At which biaxial strain in the (0001) plane does the density of InAgO2 (R-3m) come to 6.989 g/cm³, within 0.008 g/cm³? Calculations with PBEsol in SIESTA 5.4.2 answer the question. The data set contains runs at -0.5, 0, +0.5 and +1 % only.

A first run at 0 % returns 7.095 g/cm³.
So far the result is too high. Because stretching a crystal usually lowers its density, the next run uses +0.5 % and obtains 7.044 g/cm³.
The last two runs, joined by a straight line, point to about +1.04 %. The closest available setting, +1 %, gives 6.994 g/cm³.
The result is close enough to the target, and no further run is needed.